Screening crystals that contain oxygen for a wanted elastic constant C11

We want to find, among 11 crystals that contain oxygen, one with an elastic constant C11 of 271 GPa (within 10 GPa). Each candidate is calculated in turn using PBEsol in VASP. The table below lists the formation energy of each candidate, as known from earlier calculations.

| candidate | formation energy (eV/atom) |
|---|---|
| Mg2GeO4 (I-42d) | −2.3798 |
| Na2TlAgO2 (I4mm) | −0.8371 |
| BaNaTa2O6 (P4/mmm) | −2.8906 |
| Al2Si2O7 (Fd-3m) | −2.7522 |
| LuAlO3 (R3m) | −3.3071 |
| LuGaIn2O6 (P-6m2) | −2.1368 |
| Cs2CdS2O6 (R-3m) | −1.6162 |
| NbMnO4 (I-4m2) | −2.2737 |
| KGaO2 (R-3m) | −1.7934 |
| Mg2Ga3InO8 (R-3m) | −2.1574 |
| ScGaCu2O4 (P-3m1) | −1.8961 |

For crystals that contain oxygen, earlier results show that those with a higher formation energy mostly have a lower elastic constant C11. That helps decide which candidate to try next. The first candidate, Cs2CdS2O6, gives 96 GPa. Too low, so the next choice is Mg2GeO4, whose formation energy is lower at −2.3798 eV/atom. The result is 96 GPa. That is too low, so the next candidate should have a lower formation energy: LuAlO3, with −3.3071 eV/atom. It gives 276 GPa. So this is the one, and the search ends after three runs.